At what biaxial strain in the (0001) plane does the volume per atom of LuGaO3 (P6_3/mmc) reach 11.70 Å³, to within 0.01 Å³? This question is addressed here by calculations with PBEsol in VASP. The set of settings at which calculations were possible is limited to -0.5, 0, +0.5 and +1 %.

The starting point is +0.5 %, for which the calculation returns 11.75 Å³. Given that the present result is too high, and given that stretching a crystal usually gives it more volume, the appropriate next setting is -0.5 %. It gives 11.65 Å³.

On a linear estimate from the last two points, the target should be reached at roughly 0.00 %. At 0 %, the nearest setting available, the calculation gives 11.70 Å³. With this result inside the tolerance, the search is complete after three runs.